Using RPBE in GPAW, we search for the biaxial strain in the (010) plane at which the minimum direct gap of Zn2SiGeP4 (Pc) equals 1.22 eV to within 0.02 eV. The geometries entering these calculations come from a prior relaxation with r2SCAN. The only settings at which we can run the calculation are 0, +1.2, +2.4 and +3.6 %.

At 0 %, the first calculation gives a value of 1.46 eV.

A value that is too high at an end of the range tells us which way to go, since settings exist on one side only. The next step is +1.2 %, and this run gives 1.34 eV.

If we draw a straight line through the last two results, it meets the target at roughly +2.4 %. We therefore run at +2.4 %, the closest setting available, and obtain 1.22 eV.

That falls within the tolerance, so no further runs are needed, and the search is complete after three runs.